Which pressure brings the density of SrPbP (P-6m2) to 6.055 g/cm³? We accept results within 0.040 g/cm³. Each run is done with Quantum ESPRESSO at the PBE level. The list of possible settings is fixed: 0, 2, 4 and 6 GPa. Runs at other settings are not possible.

The search begins at 4 GPa, with a result of 6.627 g/cm³.

So far the result is too high. From physics, pressure raises the density. The next setting is chosen on the side this points to. 2 GPa gives 6.345 g/cm³.

A straight line through the last two runs reaches the target at about −0.1 GPa. The nearest available setting is 0 GPa, which gives 6.030 g/cm³.

This value is close enough to the target of 6.055 g/cm³. The search took three runs.